We search 9 crystals that contain cadmium for a volume per atom of 19.16 Å³, within 0.80 Å³. The calculations use LDA in Quantum ESPRESSO 7.5. One candidate is done at a time. The mean atomic mass is known for all of them. It is listed below.

| candidate | structure | mean atomic mass (u) |
|---|---|---|
| CdSnO3 | R-3 | 55.82 |
| ZnCd3Te4 | P-4m2 | 114.13 |
| CdAu2SiTe4 | I-42m | 130.60 |
| CdP2O6 | P-31m | 30.04 |
| BaCd2Sb2 | P-3m1 | 121.13 |
| Cd4Pt | Ccce | 128.94 |
| CdSnN2 | R3m | 64.78 |
| CaCdAsBr | P-6m2 | 76.83 |
| Mg4CdO5 | Immm | 28.96 |

Earlier data on crystals that contain cadmium help here. Those with a higher mean atomic mass tend to have a larger volume per atom. So the mean atomic mass points to the next candidate. Start with Mg4CdO5. Result: 9.86 Å³. Too low. Next comes a crystal with a higher mean atomic mass, CdSnN2 (64.78 u). Result: 15.21 Å³. The value falls short. The choice moves to a higher mean atomic mass: CaCdAsBr, at 76.83 u. It gives 28.49 Å³. The search ends without a match. The results so far and the search rule place the wanted mean atomic mass between 64.78 u and 76.83 u. No untried candidate has a mean atomic mass in that range. The closest result was that of CdSnN2, at 15.21 Å³.